Our aim is to find the thickness of a film with (110) faces at which SrCaTe2 (P4/mmm) has a band gap of 1.710 eV, within 0.006 eV. To this end we carry out a series of LDA calculations in FLEUR. The geometries entering these calculations come from a prior relaxation with r2SCAN. We should keep in mind that runs are possible only at 9.7, 12.9, 16.2 and 19.4 Å.

Starting at 19.4 Å, we obtain 1.639 eV. The first run was made at one end of the range of settings, and its value came out too low. Only settings on one side of it are left to try, so we turn next to 16.2 Å, which gives 1.661 eV.

We are moving in the right direction but have not gone far enough. Continuing to 12.9 Å, we obtain 1.712 eV. That falls within the tolerance, so no further runs are needed, and the search is complete after three runs.